Biaxial strain in the (0001) plane as a control on the minimum direct gap of Al2GeSnO6 (R3)

The aim is to find the biaxial strain in the (0001) plane at which Al2GeSnO6 (R3) attains a minimum direct gap of 3.12 eV, to within 0.02 eV. Calculations with GLLB-SC in GPAW provide the answer. A prior relaxation with PBEsol supplies the crystal structures for these calculations. We restrict the runs to -1.2, 0, +1.2 and +2.4 %, and no intermediate settings are computed.

We begin at +2.4 % and obtain 2.67 eV. The initial run, at the extreme setting, undershoots. Since nothing lies further out, the search continues inward with 0 %, which returns 2.97 eV. A linear estimate places the target at about -1.2 %. Taking the nearest available setting, -1.2 %, we obtain 3.13 eV. This meets the target of 3.12 eV within the tolerance, so no further runs are needed.